In this example we search among 12 crystals of space group Imm2. The goal is a band gap of 2.4 eV, within 0.1 eV. We run PBE calculations in GPAW 26.7.0, one candidate after another. The crystal structures were relaxed before these calculations. This was done with another method, PBEsol.

The mean atomic mass does not need to be calculated. The table below gives it for every candidate.

```
candidate    mean atomic mass (u)
SrHfGa2O6                    50.2
Zn2HgTe2Se                  110.9
BaSrCdO3                     64.2
ZrHfGa2P4F2                  57.1
GePb3C2                     119.7
Ga5As3P2                     63.5
Zn2SnSeS2                    65.4
Al2Ga3P5                     41.8
ZrHfTi2O8                    41.1
BeCd2Te3                    102.8
CsTlP2S6                     59.2
SiGe                         50.4
```

Earlier results for crystals of space group Imm2 show a trend. Those with a higher mean atomic mass mostly have a smaller band gap. We use this to guide our choice.

Let us begin with SiGe. Its band gap is 0.5 eV.

This result is too low. So we pick a crystal with a lower mean atomic mass. We choose ZrHfTi2O8, whose mean atomic mass is 41.1 u. It gives 2.4 eV.

That is a match. The crystal meets the target of 2.4 eV, and the search ends after two runs.